Which of 9 crystals that contain molybdenum has a density of 10.219 g/cm³, within 0.400 g/cm³? We calculate the density one candidate at a time with PET-MAD-S 1.6 in UPET. The candidates and their mean atomic mass, which is known in advance, are as follows.

```
candidate,structure,mean atomic mass (u)
ZrMoSe5,I4mm,83.15
WMo2,Fmmm,125.25
Ti2WMoSi4Ge4,C2,64.87
WMoSiGe,P3m1,95.13
MoGeO2,R-3m,50.14
Ta3Mo,P2/m,159.70
Ta2WMo2,C2/m,147.53
MoSe3O12,P4mm,32.80
HfTaMoC3,P-3m1,81.90
```

Earlier results give us a hint for crystals that contain molybdenum. Those whose mean atomic mass is higher mostly have a density that is higher, so we pick candidates with that in mind. The search begins with ZrMoSe5, which gives 3.360 g/cm³. Too low. We move to Ta2WMo2, whose mean atomic mass is higher at 147.53 u, and get 14.770 g/cm³. From a straight line through the last two points, the target should sit at a mean atomic mass of about 121.85 u. WMo2, at 125.25 u, is the closest one left and gives 13.103 g/cm³. With the result above the target, the next choice is WMoSiGe, which has a lower mean atomic mass of 95.13 u. Its result is 10.278 g/cm³. That matches the target of 10.219 g/cm³, so this is the crystal we were looking for, found after four runs.